# Selection among crystals that contain bismuth by maximum zone-centre phonon frequency without LO shift

To identify which of 10 crystals that contain bismuth has a maximum zone-centre phonon frequency without LO shift of 406.5 cm⁻¹ within 10.0 cm⁻¹, we compute the maximum zone-centre phonon frequency without LO shift of individual candidates sequentially with PBEsol in VASP.

The volume per atom of each candidate, known from earlier calculations, is listed below.

| candidate | structure | volume per atom (Å³) |
|---|---|---|
| TlBiTe2 | R-3m | 33.761 |
| GaAg2BiS4 | I-42m | 23.767 |
| Li6BiSb | R-3m | 17.706 |
| Cu2SnBi | P-6m2 | 19.658 |
| YPtBi | half-Heusler | 24.491 |
| NaBiTeSe | R3m | 29.150 |
| AuPdSnBi | P3m1 | 22.329 |
| KZnBi | P4/nmm | 29.946 |
| AlInBiP | R3m | 28.432 |
| ScInBi2O6 | R-3 | 14.280 |

Among crystals that contain bismuth, previous calculations indicate that a larger volume per atom generally accompanies a lower maximum zone-centre phonon frequency without LO shift, and the selection is made accordingly.

1. The first candidate is Cu2SnBi, with a calculated maximum zone-centre phonon frequency without LO shift of 210.3 cm⁻¹.
2. The result being too low, the search proceeds to ScInBi2O6, whose volume per atom of 14.280 Å³ is smaller. It returns 636.1 cm⁻¹.
3. A linear estimate places the target at a volume per atom of about 17.180 Å³. Among the candidates still available, Li6BiSb (17.706 Å³) lies nearest and returns 410.6 cm⁻¹.

Its result meets the target of 406.5 cm⁻¹, so this is the crystal that was looked for.